**Sr2SnO4 (I4/mmm): matching a target in-plane stress through the biaxial strain in the (001) plane**

The task was to find the biaxial strain in the (001) plane that brought the in-plane stress of Sr2SnO4 (I4/mmm) to -1.6 GPa, within 0.3 GPa. Each run was a PET-MAD-S 1.6 calculation done in UPET. We restricted ourselves to -1.5, -0.75, +0.75 and +1.5 %, because no calculations could be carried out at any other setting.

We began with a run at +0.75 %, which gave 1.6 GPa. At this point the value was too high. We knew that more stretching needs more tensile stress, so we chose -1.5 % as the next setting, on the side that this pointed to. It gave -3.8 GPa. Using a linear estimate from the last two runs, we expected the target at about -0.58 %. The run at -0.75 %, the nearest available setting, gave -1.8 GPa. That was close enough, and the search ended here.